The question in this section is which of 11 crystals that contain yttrium has an effective hole mass of 0.356 mₑ, to within 0.020 mₑ. The effective hole mass was calculated one candidate at a time with r2SCAN+rVV10 in the unnamed plane-wave code.

Values of the minimum direct gap from earlier calculations are available for all the candidates and are listed in the table.

| candidate | structure | minimum direct gap (eV) |
|---|---|---|
| YAl2N3 | P-3m1 | 1.8 |
| NaY2CuS4 | Cmcm | 1.2 |
| Y2TlCuS4 | Cmcm | 1.4 |
| YSc2N3 | P-3m1 | 1.1 |
| Y2Bi2Te3S3 | Pm | 0.9 |
| Y6AlN7 | C2/m | 1.1 |
| YSc4GaN6 | Cmmm | 0.7 |
| YTaPb2O6 | Amm2 | 3.5 |
| Y2Ge2Te5 | P-3m1 | 1.0 |
| YAlBN3 | P3m1 | 2.3 |
| YScInN3 | I4mm | 1.0 |

Among crystals that contain yttrium, previous results show that the effective hole mass is mostly larger where the minimum direct gap is larger, so the choice was guided by the minimum direct gap.

1. For the first candidate, Y6AlN7, the effective hole mass is 0.409 mₑ.
2. Since the result is too high, I moved to Y2Bi2Te3S3, whose minimum direct gap is smaller at 0.9 eV, and this gives 0.532 mₑ.
3. The rule of thumb does not work for Y2Bi2Te3S3, whose result moved away from the target. The minimum direct gap is evidently not the whole story, and the search goes on. Since the result is too high, I moved to YSc4GaN6, whose minimum direct gap is smaller at 0.7 eV, and this gives 0.364 mₑ.

As this falls within the tolerance, this crystal is the one sought, and no further crystals were examined.